## Finding the pressure at which Ti2Si3C5 (P3m1) reaches a set band gap

For Ti2Si3C5 (P3m1) I look for the pressure that brings the band gap to 1.13 eV, give or take 0.01 eV, using PBEsol in Quantum ESPRESSO. My calculations are restricted to 0, 5, 10 and 20 GPa, so the answer has to come from those runs.

Run 1, at 0 GPa, gives 1.16 eV. Result of the first run too high, and that run used the extreme setting at its end of the range. So I can only move one way. 5 GPa gives 1.13 eV. That is within the tolerance, so I stop here after two runs.